# Finding the biaxial strain in the (0001) plane that gives MgNi2O3 (P-3m1) the wanted maximum zone-centre phonon frequency without LO shift

Our goal here: a maximum zone-centre phonon frequency without LO shift of 571.3 cm⁻¹ for MgNi2O3 (P-3m1), within 2.0 cm⁻¹, by choosing the right biaxial strain in the (0001) plane. All runs are done with PET-OMat-S in UPET 0.3.1. The available settings are -3, -2, -1 and 0 %. Nothing in between can be computed.

The first setting is -1 %, which gives 581.2 cm⁻¹. The value is above the target, but from a single run we cannot tell the direction. A second run at -2 % gives 592.2 cm⁻¹. From the last two runs, a linear estimate puts the target at roughly -0.1 %. We run at 0 %, as close as we can get, and obtain 572.7 cm⁻¹. That is close enough to 571.3 cm⁻¹, and the search ends after three runs.